Target: a mean nearest-neighbour distance of 2.432 Å ± 0.004 Å for AlNi2Sb (P4mm). Runs with MACE-MPA-0 in MACE 0.3.16 vary the biaxial strain in the (100) plane until the target is met. Runs are possible only at -3, -1.5, 0, +1.5 and +3 %.

The first try uses +3 % and yields 2.484 Å.
The value so far is too high. Since stretching a crystal usually moves its atoms apart, the next run uses +1.5 %. It gives 2.474 Å.
The last step went the right way but not far enough, so the next run goes on to -1.5 %. It gives 2.430 Å.
The result is close enough to the target of 2.432 Å. The search stops here.
Interpolation between the runs gives about -1.36 % for exactly 2.432 Å.